**Tuning the Young's modulus of AlN (wurtzite) by share of Al replaced by Ga**

The question addressed here is at which share of Al replaced by Ga the Young's modulus of AlN (wurtzite) equals 274 GPa to within 1 GPa. Calculations with PBEsol in the unnamed plane-wave code are used to answer it. The available runs are restricted to the settings 0, 33.3, 66.7, 83.3 and 100 %.

A first calculation at 100 % gives 270 GPa. Because the initial run was made at the extreme setting and its value was too low, the search could continue in one direction only. At 83.3 % the value is 274 GPa. This meets the target within the tolerance, and the search is concluded.